At which biaxial strain in the (001) plane does the density of ScCuTeO (Pmm2) reach 5.92 g/cm³, within 0.01 g/cm³? PBEsol calculations in GPAW 26.7.0 answer this. Only 0, +1, +2 and +3 % are available as settings for the runs.

The search begins at 0 %, which gives 5.94 g/cm³.

We know that stretching a crystal usually lowers its density. With the current value too high, this points to +1 %, which yields 5.88 g/cm³. Between the neighbouring settings 0 % and +1 % the result passes the target 5.92 g/cm³, but neither run lands within the tolerance. Of the two, 0 % gives the closer value, 5.94 g/cm³. Interpolating linearly, we place the target at roughly +0.3 %.